## Searching crystals of space group Fmm2 for a wanted mean nearest-neighbour distance

We looked for a crystal among 14 crystals of space group Fmm2 whose mean nearest-neighbour distance is 2.4992 Å, with a tolerance of 0.0300 Å. Each candidate was calculated in turn with PBE in VASP. For every candidate the mean atomic mass is already known, and we list it here.

```
candidate       mean atomic mass (u)
V5W3Ge                            98
Li2In2Sn2Sb3As                    92
Fe4Te3Se                          86
Al2Ga2P3N                         38
Ta2V2C3N                          64
Ba2Rh2N3F3                        58
FeCu2SnSe4                        77
FeCo3B2                           42
Rb2SnI3Br3                       101
FeNi3B2                           42
ZnGa                              68
Al2GaInSb2As2                     79
Rb3NaH4                           35
Zn3CdSe2S2                        66
```

For crystals of space group Fmm2, a higher mean atomic mass usually goes along with a larger mean nearest-neighbour distance, based on earlier results. This helped us choose the next candidate. We started with Li2In2Sn2Sb3As, which gives 2.7608 Å. This is higher than we want, so we went to ZnGa, whose mean atomic mass of 68 u is lower. We get 2.4806 Å. That is close enough, so this is the one.